### A wanted density among crystals that contain cobalt

Question: which of 16 crystals that contain cobalt reaches a density of 6.0 g/cm³, within 0.3 g/cm³? Candidates are taken one by one and calculated with PW91 in SIESTA 5.4.2.

The mean atomic mass of each candidate is already known and is listed below.

```
candidate       structure  mean atomic mass (u)
TiTaNbCo9            P4mm                    71
CoMoSi       half-Heusler                    61
Co2NiIr              Pmmm                    92
CoNi2AuSi4             Pm                    61
FeCo                 C2/m                    57
Co2PdSi6             Immm                    44
TaCo3          Cu3Au type                    89
MnCoPdPt5            Pmm2                   149
Fe2Co2NiPd3          P2/m                    76
FeCo3          Cu3Au type                    58
Ti3Co3Si2Ge           P-6                    50
Co3Cu3Sn2            R-3m                    76
CoRh                 R-3m                    81
ZrCo2Si6             Immm                    42
CoSi2              I4/mmm                    38
Co2Ni2Si3Ge            Pm                    49
```

In previous results for crystals that contain cobalt, the density is mostly higher when the mean atomic mass is higher. That trend guides which candidate to try.

First calculated: MnCoPdPt5, giving 16.7 g/cm³. Above the target. Next is FeCo3, with a mean atomic mass of 58 u, which is lower. The calculation gives 8.7 g/cm³. That is above the target, so the next candidate has a lower mean atomic mass: CoSi2, at 38 u. It gives 5.2 g/cm³. Too low, so a higher mean atomic mass is wanted next. ZrCo2Si6, with 42 u, gives 4.8 g/cm³. For ZrCo2Si6 the value went the wrong way. This shows that mean atomic mass is only a rough guide, and the search continues. Since the value lies below the target, we take Ti3Co3Si2Ge, whose mean atomic mass is higher at 50 u. Its result is 6.2 g/cm³. The result is within the tolerance. This is the crystal we were searching for.